The task was to determine at which thickness of a film with (010) faces Cd3HgTe4 (Cm) has an ionisation energy of 5.238 eV to within 0.010 eV. I answered it with PBEsol runs in Quantum ESPRESSO. In this setup, runs are possible only at 4.6, 6.9, 9.2 and 11.5 Å.

At 4.6 Å, the first result was 5.458 eV. I started at the end of the available range and got a value that was too high. That leaves only the settings on one side, and I continued with 9.2 Å, which gave 5.307 eV. That moved toward the target but fell short. Going further, to 11.5 Å, gave 5.238 eV. The result lies within the tolerance of the target, so no further runs are needed.